**A crystal with the target transverse speed of sound among crystals of three elements**

I want to find which of 10 crystals of three elements has a transverse speed of sound of 5.008 km/s, within 0.100 km/s. I calculate the transverse speed of sound one candidate at a time with PET-OMAD-S in UPET 0.3.1. I list the volume per atom of each candidate here, as known from earlier calculations.

```
candidate,volume per atom (Å³)
V3B2C (Amm2),9.5
ZrNbB4 (P6/mmm),9.5
Mg4GePb (P4/mmm),23.9
GePb5C4 (P3m1),20.5
Na6CdBr8 (Fm-3m),27.7
CdCuS2 (C2/m),18.6
ZrTaV4 (I2_12_12_1),15.3
In3AsN2 (I-4m2),19.1
NaScO2 (R-3m),11.6
Ta3NbC4 (P4/mmm),11.0
```

I rely on a trend seen in earlier results for crystals of three elements: those with a larger volume per atom mostly have a lower transverse speed of sound.

1. I start with In3AsN2, which gives 2.127 km/s.
2. The value falls short, so the next candidate is V3B2C, with the smaller volume per atom of 9.5 Å³. I get 4.982 km/s.

So this is the one, found after two runs.